Our target is a longitudinal speed of sound of 5.3 km/s, within 0.1 km/s, among 14 crystals that contain nitrogen. The longitudinal speed of sound is calculated one crystal at a time with MACE-MPA-0 in MACE 0.3.16. Here is the volume per atom for each candidate, taken from earlier calculations.

```
candidate   structure  volume per atom (Å³)
Hf2W3N5        I4/mmm                  11.1
Sc2C3N6          C2/m                  11.5
ZrCrCN         P4/mmm                  10.7
Y2PN           P4/mmm                  19.0
ZrHfTi2N4          Cm                  10.9
GeSn2N4            Pm                  15.6
ZrHf2VN4         P3m1                  11.1
Zr4Ti2NbN7       R-3m                  11.3
ZrHfTi4N6          Cm                  10.5
ZrTi5CrN7        I4mm                  10.0
CdCN2            R-3m                  13.8
Nb2VCN2         P-3m1                  10.3
Ta2W2CN          P2/m                  12.9
Mn6ZnHgCN        P4mm                  12.1
```

Among crystals that contain nitrogen, a larger volume per atom mostly goes with a lower longitudinal speed of sound, according to earlier results. That helps us pick the next candidate.

We begin with CdCN2, which gives 5.1 km/s. Below the target, so we choose Ta2W2CN, whose volume per atom of 12.9 Å³ is smaller, and obtain 5.0 km/s. Ta2W2CN does not follow the rule of thumb, as its result lies further from the target. So the volume per atom alone does not settle it, and we continue. Since the result is below the target, we pick Mn6ZnHgCN, with a smaller volume per atom of 12.1 Å³. Result: 5.3 km/s. Close enough to 5.3 km/s. This crystal is the one we were after.